Mean nearest-neighbour distance of TiTaO4 (Cmmm) as a function of biaxial strain in the (100) plane

This section determines, by SevenNet-0 calculations in SevenNet, the biaxial strain in the (100) plane that brings the mean nearest-neighbour distance of TiTaO4 (Cmmm) to 2.0186 Å within 0.0005 Å. Runs can be performed at -1, -0.5, 0, +0.5 and +1 %, and at no other setting.

A first calculation at 0 % returns 2.0170 Å. Present result: too low. Relevant relation: stretching a crystal usually moves its atoms apart. Next setting: +1 %. Result at +1 %: 2.0201 Å. A straight line through the two most recent runs puts the target at roughly +0.52 %. The next run uses +0.5 %, the closest possible setting, and yields 2.0186 Å. The tolerance is met, and no further runs are needed. The search took three runs.